One candidate at a time, the density of states near the Fermi level is calculated with PBE in VASP until one of 13 crystals of space group I4/mcm gives 0.279 states/eV per atom within 0.040 states/eV per atom. The crystal structures were relaxed beforehand with PBEsol. The mean atomic mass is already known for each candidate:

```
candidate,mean atomic mass (u)
PdPb2,173.6
CuRu2,88.6
CuIr2,149.3
CuRh2,89.8
Zr2Ni,80.4
Co2Cu,60.5
CoSn2,98.8
SrNbO3,45.7
Ni2B,42.7
Al2Cu,39.2
Co2Ag,75.2
Zr2Si,70.2
NiSi2,38.3
```

Earlier results for crystals of space group I4/mcm show that a higher mean atomic mass mostly goes with a higher density of states near the Fermi level. This guides the choice of the next candidate. First run on CuRh2: 1.391 states/eV per atom. Since the value is above the target, NiSi2 follows, with its lower mean atomic mass of 38.3 u. It gives 0.302 states/eV per atom. The target was 0.279 states/eV per atom, and this crystal meets it. Search stopped after two runs.